# Screening crystals that contain oxygen by effective electron mass

Goal: an effective electron mass of 0.37 mₑ, to within 0.02 mₑ. The candidates are 12 crystals that contain oxygen. PBEsol calculations in SIESTA are run for one at a time.

From earlier calculations, we already have the band gap for each candidate:

```
candidate     structure  band gap (eV)
Na2SeO             P31m           0.40
Zr2HfO6           P-3m1           3.33
NaLaZr2O6        P4/mmm           3.02
SnSiO4               Pc           2.45
Y2SiGeO7             Cm           4.35
Ba2ScBiO6           R-3           1.43
Li3PO4            I-42m           5.81
Li4Hg2SiGeO8         Pm           1.54
HfGe2SnO8           I-4           2.30
ZnCdSiO4         Pmc2_1           1.62
RbCaHfNbO6        F-43m           2.34
La2LuScO6         P-6m2           3.14
```

Among crystals that contain oxygen, a larger band gap mostly goes with a larger effective electron mass. Earlier results show this. We use it to pick the next candidate. We start with Ba2ScBiO6. The result is 0.53 mₑ. Above target, so the search turns to a smaller band gap. Na2SeO has 0.40 eV and gives 0.37 mₑ. This is close enough to 0.37 mₑ. The answer is Na2SeO, with 0.37 mₑ, after two runs.